Among 9 crystals of space group C2/m, we look for one with a density of 7.7 g/cm³ ± 0.2 g/cm³. Candidates are calculated one by one with PBE in VASP.

Already known for every candidate is its mean atomic mass:

| candidate | mean atomic mass (u) |
|---|---|
| In2AuSn2 | 133 |
| MgMnS2 | 36 |
| FeNi2Pt | 92 |
| HfNbW2O8 | 64 |
| Ge5Sn | 80 |
| LaGdCu2O4 | 61 |
| Na2VNiO4 | 27 |
| Cd2Sb2O7 | 53 |
| TaW3Si6Ge2 | 87 |

For crystals of space group C2/m, a higher mean atomic mass has mostly gone with a higher density in earlier results, and the choice follows this.

First candidate: Na2VNiO4, with 4.3 g/cm³.

The result is below the target. A higher mean atomic mass is needed, so HfNbW2O8 (64 u) comes next and gives 8.9 g/cm³.

By a straight line through the last two points, the target lies near a mean atomic mass of 54 u. Cd2Sb2O7, with 53 u, comes closest and gives 5.3 g/cm³.

A straight line through the last two results puts the target at a mean atomic mass of about 60 u. Of those left, LaGdCu2O4 (61 u) is nearest and gives 5.8 g/cm³.

All four runs are done, and none gives the wanted crystal. By the search rule and the results, its mean atomic mass should be between 61 u and 64 u, but no untried candidate falls there. The closest result was 8.9 g/cm³, for HfNbW2O8.